Matching a target effective electron mass within crystals of four elements

Which of these 8 crystals of four elements has an effective electron mass of 0.5 mₑ, within 0.1 mₑ? I calculate the effective electron mass one candidate at a time, with GLLB-SC in GPAW 26.7.0. I relaxed all crystal structures with rev-vdW-DF2 before these calculations. From previous calculations, the candidates have the following band gaps:

```
candidate,structure,band gap (eV)
Ge4TeSe2S,Cm,1.07
GeSnBi4Se8,C2/m,0.70
GeBi2Sb2S7,P-3m1,0.97
GeBiSbTe4,R3m,0.72
BaSn2PbF8,C2/m,6.38
WMoTe3Se,Pm,1.13
Ge8TeSe3S4,Cm,1.13
CdGeSn2O4,Cm,1.89
```

For crystals of four elements, I know from earlier results that the effective electron mass is mostly larger when the band gap is larger. I pick candidates accordingly.

1. Starting with CdGeSn2O4: 0.7 mₑ.
2. The result is above the target, so the next pick has a smaller band gap. That is GeBi2Sb2S7, with 0.97 eV, and it gives 0.3 mₑ.
3. Below target. The next choice is WMoTe3Se, with a larger band gap of 1.13 eV, giving 0.5 mₑ.

This is the crystal I was looking for.